Among 8 sheets that contain chlorine, we look for one whose ionisation energy is 7.5 eV, allowing 0.1 eV. Each candidate's ionisation energy is calculated in turn using r2SCAN+D3(BJ) in GPAW.

We begin from the mean nearest-neighbour distances obtained in earlier calculations, shown for each candidate in the table that follows.

```
candidate                  form  mean nearest-neighbour distance (Å)
YCl3                   2 layers                               2.6385
MgCl2              single layer                               2.4999
ZnCl2              single layer                               2.4545
CaZnCl4            single layer                               2.5174
CaMg2Cl6           single layer                               2.5260
CdCl2      parallel, Cl over Cd                               2.6376
Mg3ICl5            single layer                               2.5452
TiCl3                  2 layers                               2.4173
```

To decide which candidate to try, we rely on earlier results for sheets that contain chlorine, in which those with a larger mean nearest-neighbour distance mostly also have a higher ionisation energy.

We start with YCl3 and obtain an ionisation energy of 8.7 eV.

That is too high, so the next candidate should have a smaller mean nearest-neighbour distance: Mg3ICl5, with 2.5452 Å, which gives 7.5 eV.

This crystal satisfies the target of 7.5 eV, which ends the search.